Finding the strain along [0001] under uniaxial stress that gives NaAlPt3 (P6/mmm) the wanted volume per atom

The aim here is to find the strain along [0001] under uniaxial stress at which the volume per atom of NaAlPt3 (P6/mmm) reaches 16.67 Å³, within 0.02 Å³. The calculations use PET-OMAD-S in UPET 0.3.1. Only the settings -2, -1, 0, +1 and +2 % were available for the calculations.

The search begins at 0 %, with a result of 16.80 Å³.

The value so far is too high. Since stretching a crystal usually gives it more volume, the next setting should lie on the side that corrects this, so we try -2 %, which gives 16.66 Å³.

With this result inside the tolerance, we can stop the search.